This search concerns 13 crystals that contain zirconium, of which one with a band gap within 0.100 eV of 2.512 eV is to be found. Each candidate is evaluated separately in CP2K with PBE.

The following values of mean nearest-neighbour distance were taken from earlier calculations on the candidates.

| candidate | mean nearest-neighbour distance (Å) |
|---|---|
| Ba2ZrVO6 (P4/mmm) | 2.1886 |
| ZrTiSi2N4O2 (P1) | 1.7265 |
| Zr2HfTiO8 (Cmmm) | 2.0358 |
| Sc2ZrAs2S2 (Pmmm) | 2.6229 |
| ZrNb3Si4 (Pm) | 2.5418 |
| ZrTiZn2O6 (R3) | 1.9785 |
| ZrNbO4 (P4/mmm) | 2.1822 |
| Ca2ZrHfO6 (P4/mmm) | 2.2193 |
| ZrSi2SnO8 (Pm) | 1.8769 |
| ZrHfN2 (C2/m) | 2.2704 |
| ZrNb4C2N3 (R-3m) | 2.2289 |
| ZrGeSn2O8 (I-4) | 1.9574 |
| ZrPbSe3 (P4mm) | 2.6621 |

The choice of candidates is guided by earlier results for crystals that contain zirconium, in which a larger mean nearest-neighbour distance mostly goes with a smaller band gap. A first calculation for Sc2ZrAs2S2 gave a band gap of 0.000 eV. To bring the value up, the next pick had a smaller mean nearest-neighbour distance. It was Zr2HfTiO8, whose mean nearest-neighbour distance was 2.0358 Å, and the result was 2.446 eV. This is within the tolerance of the target, so this crystal is the one sought, and the search was ended after two runs.